The question for V2CoNiSi2 (P-4m2) is at which biaxial strain in the (001) plane its in-plane stress reaches 1.43 GPa, within 0.30 GPa. We answer it with PBEsol calculations in GPAW 26.7.0. We can run the calculation at -1, -0.5, +0.5 and +1 %, but not at settings between these values.

The first run, at -1 %, gives -3.37 GPa. Our current value was too low. Physics helps here: more stretching needs more tensile stress. That fixes the side of the next setting, -0.5 %, and the run there gave -1.66 GPa. From a linear estimate through the last two points, the target lies near +0.40 %. We ran the closest available setting, +0.5 %, and obtained 1.62 GPa. That meets the target of 1.43 GPa within the tolerance, which ends the search after three runs.

For reference, all of these runs are collected in the following table in the order they were carried out.

| strain (%) | in-plane stress (GPa) |
|---|---|
| -1 | -3.37 |
| -0.5 | -1.66 |
| 0.5 | 1.62 |